Here we search for the share of Sn replaced by Zr that gives Si2GeSn3N8 (Pm) a formation energy of -0.085 eV/atom, within 0.040 eV/atom, using PBE in GPAW. Only the settings 0, 33.3, 66.7 and 100 % are available for runs.

Start with 100 %: the result is -0.911 eV/atom. The first result, taken at an end of the range, was too low. That leaves settings on one side only, so we go on with 66.7 %, which yields -0.637 eV/atom.

Right direction, but not far enough. The next run, at 0 %, gives -0.067 eV/atom. This meets the target within the tolerance, and the search ends.